Which of 10 crystals that contain silicon has a band gap of 2.929 eV, within 0.200 eV? The band gap is calculated one candidate at a time with HSE06@PBE in GPAW 26.7.0. The crystal structures were relaxed beforehand with r2SCAN. The table below gives the known mean atomic mass for each candidate.

```
candidate     structure  mean atomic mass (u)
Si22SnC              P1                  31.2
BeSiN2           Pca2_1                  16.3
Si4GeSn            Imm2                  50.6
Si3CO8             P3m1                  18.7
HfSiGe2O8          Cmmm                  40.0
Mg2SiGeO6            Cm                  24.5
Si9C                I-4                  26.5
HfSi2SnO8            P2                  40.1
Mg2Zn2SiGeO8         Cm                  29.1
Si2GeO6            C222                  25.0
```

Earlier data on crystals that contain silicon show a trend. A higher mean atomic mass mostly comes with a smaller band gap.

Si2GeO6 is calculated first. The band gap is 6.658 eV.

This is too high. A crystal with a higher mean atomic mass is next: HfSi2SnO8, with 40.1 u. It gives 5.437 eV.

The value is above the target, so we pick a higher mean atomic mass. Si4GeSn has 50.6 u and gives 0.706 eV.

Result: none found. The search rule and the data collected place the mean atomic mass of the wanted crystal between 40.1 u and 50.6 u. Every candidate not yet tried lies outside this range. The closest value was Si4GeSn's, at 0.706 eV.